**Finding the biaxial strain in the (100) plane that gives W4Mo (Fmmm) a chosen mean nearest-neighbour distance**

At which biaxial strain in the (100) plane does the mean nearest-neighbour distance of W4Mo (Fmmm) reach 2.7362 Å, to within 0.0008 Å? Calculations with PBE in VASP answer the question. The available runs cover -1.5, -1, -0.5 and 0 % and nothing in between.

The first run, at 0 %, gives 2.7516 Å. It is known that stretching a crystal usually moves its atoms apart. With the current value too high, the search moves to −0.5 % and obtains 2.7461 Å. The last two results, joined by a straight line, suggest about −1.40 %. At −1.5 %, the nearest setting on offer, the value is 2.7358 Å. This lies close enough to the target to end the search.

All of the runs discussed above are gathered here in the order they were performed.

| strain (%) | mean nearest-neighbour distance (Å) |
|---|---|
| 0 | 2.7516 |
| −0.5 | 2.7461 |
| −1.5 | 2.7358 |